### Finding the biaxial strain in the (0001) plane that gives Ga5As3P2 (R3m) the wanted mean nearest-neighbour distance

At which biaxial strain in the (0001) plane does Ga5As3P2 (R3m) have a mean nearest-neighbour distance of 2.38 Å? We accept a deviation of 0.01 Å. The calculations use PET-OMAD-S in UPET. Pick the setting from this list: -4.5, -3, -1.5 and 0 %. Other values cannot be run.

The search starts at 0 %, with a result of 2.40 Å.
The current value is too high. Because stretching a crystal usually moves its atoms apart, the next setting is −1.5 %. This run gives 2.38 Å.
The result is within the tolerance. The search is done.